Determination of the pressure that gives Ti3Co3Si2Ge (P-62m) a specified volume per atom

The aim is to determine at which pressure the volume per atom of Ti3Co3Si2Ge (P-62m) reaches 12.13 Å³, within 0.03 Å³. This is addressed with calculations at the PBEsol level in VASP 6.6.1. Calculations are available only at 0, 3, 6 and 12 GPa.

The search begins at 0 GPa, where the result is 12.83 Å³.

So far the result is too high. It is known that pressure lowers the volume per atom. The search therefore moves to 3 GPa, and the result there is 12.64 Å³.

A straight line through the last two runs reaches the target at about 11.1 GPa. The nearest available setting lies at 12 GPa, where the result is 12.15 Å³.

This satisfies the tolerance. The search therefore ends, having required three runs in total.

A complete list of the runs, in the order in which they were made, is given in the table below.

| pressure (GPa) | volume per atom (Å³) |
|---|---|
| 0 | 12.83 |
| 3 | 12.64 |
| 12 | 12.15 |